At which pressure does the volume per atom of Y2InN3 (P-3m1) come to 12.925 Å³, within 0.060 Å³? We answered this with PET-MAD-S 1.6+D3(BJ) calculations in UPET. Only 0, 5, 10 and 15 GPa are available as settings for the runs.

The run at 15 GPa gives 12.734 Å³. It is known that pressure lowers the volume per atom. The result so far was too low, so the next setting was 5 GPa. This gave 13.378 Å³.

From a straight line through the last two results, the target lies at about 12.0 GPa. At 10 GPa, the closest setting, the value is 13.037 Å³. 10 GPa and 15 GPa are adjacent settings, and the target of 12.925 Å³ falls between their results. Neither result lies within the tolerance. The search therefore ends without a match. The nearest result is 13.037 Å³, from 10 GPa. By linear interpolation, the target would be reached near 11.8 GPa.